## Tuning the volume per atom of Li3Sb (Fm-3m) by biaxial strain in the (001) plane

Goal: find the biaxial strain in the (001) plane that brings the volume per atom of Li3Sb (Fm-3m) to 17.35 Å³ within 0.03 Å³, using PBEsol calculations in Quantum ESPRESSO. Only the following settings can be run: -1.6, -0.8, 0, +0.8 and +1.6 %.

Starting point: 0 %, with a result of 17.09 Å³. It is known that stretching a crystal usually gives it more volume. The value I have is too low, so I stepped to +0.8 % on the appropriate side and obtained 17.22 Å³. A straight line through the last two runs reaches the target at about +1.60 %. The nearest available setting is +1.6 %, which gives 17.35 Å³. This value is acceptable, and I stopped the search.